We determine the share of Os replaced by Co at which the longitudinal speed of sound of AlOs (CsCl type) reaches 5.609 km/s to within 0.090 km/s, using PET-OMAD-S calculations in UPET. The settings considered here are limited to 0, 25, 50, 75 and 100 %.

The first calculation, at 100 %, gives 7.237 km/s. With the extreme setting yielding an excessive value in the first run, the remaining candidates all lie on a single side. The subsequent calculation at 50 % returns 6.035 km/s. From a linear estimate through the last two points, the target should lie at roughly 32 %. At 25 %, the closest available setting, we obtain 5.624 km/s. Agreement with 5.609 km/s is thus achieved within the tolerance, concluding the search after three runs.